Target: a maximum atomic spin moment of 3.253 μB (tolerance 0.090 μB) among 10 films with (10-10) faces. I run PBE in GPAW 26.7.0 on one candidate after another. From earlier calculations I already have the density of states near the Fermi level of each candidate:

| candidate | crystal structure | film | DOS within 0.2 eV of the Fermi level (states/eV per atom) |
|---|---|---|---|
| Nb3Mn3As4P2(10-10) | – | 9 Å, P at the surface | 0.733 |
| TiCrS2(10-10) | P-3m1 | 8.8 Å | 0.596 |
| FeTe(10-10) | NiAs type | 3.6 Å | 0.974 |
| Ti9Ta2(10-10) | – | 14 Å, Ta at the surface | 1.202 |
| CoCu(10-10) | NiAs type | 8.6 Å | 0.993 |
| CrTe(10-10) | NiAs type | 3.6 Å | 0.354 |
| Ta4V2C3(10-10) | – | 8 Å, V at the surface | 0.688 |
| MnNiTe2(10-10) | P-3m1 | 14.1 Å | 0.547 |
| TiCrSe2(10-10) | P-3m1 | 12.7 Å | 0.502 |
| FeNi(10-10) | R-3m | 5.1 Å | 1.101 |

In earlier results for films with (10-10) faces, densities of states near the Fermi level and maximum atomic spin moments mostly move in opposite directions, a higher density of states near the Fermi level with a smaller maximum atomic spin moment. That guides which candidate I try.

The first crystal I calculate is CrTe(10-10), with a maximum atomic spin moment of 3.483 μB. Above target, so I go to TiCrSe2(10-10), with a higher density of states near the Fermi level of 0.502 states/eV per atom, and get 3.307 μB. This is the crystal sought. Search finished after two runs.